### Biaxial strain in the (10-10) plane and the density of SiGe2Sn (R3m)

At which biaxial strain in the (10-10) plane does the density of SiGe2Sn (R3m) reach 4.78 g/cm³, within 0.01 g/cm³? Calculations with PET-OMAD-S in UPET answer this. The calculations can be done at -1, 0, +1 and +2 % only.

The first run, at +1 %, gives 4.85 g/cm³. The current result is too high. Because stretching a crystal usually lowers its density, the search turned to +2 %, which gave 4.79 g/cm³. The value falls within the tolerance. The search took two runs in all.